The shear strain between [11-20] and [1-100] at which the mean nearest-neighbour distance of Mg2NCl (R-3m) reaches 2.282 Å, within 0.002 Å, is sought. It is determined by calculations with PBEsol in VASP. Only the settings 0, +1.5, +3 and +4.5 % can be used for runs.

Starting at 0 %, the calculation yields 2.291 Å. The first run was made at an extreme of the available settings, and the value obtained was too high. Only the settings on one side therefore remain, and +1.5 % is taken next. It gives 2.281 Å. With this result inside the tolerance, the search is complete after two runs. Interpolating between the runs, a value of exactly 2.282 Å is expected at about +1.35 %.